The task is to find the pressure that brings the density of AlInAs2 (P-4m2) to 4.80 g/cm³, within 0.01 g/cm³, with PBEsol calculations in VASP. Calculations are available only at 0, 0.5, 1 and 2 GPa.

The initial run at 0 GPa yields 4.77 g/cm³.
The result is too low, and because pressure raises the density, the search moves to 0.5 GPa, where the value is 4.81 g/cm³.
This falls within the tolerance, which concludes the search.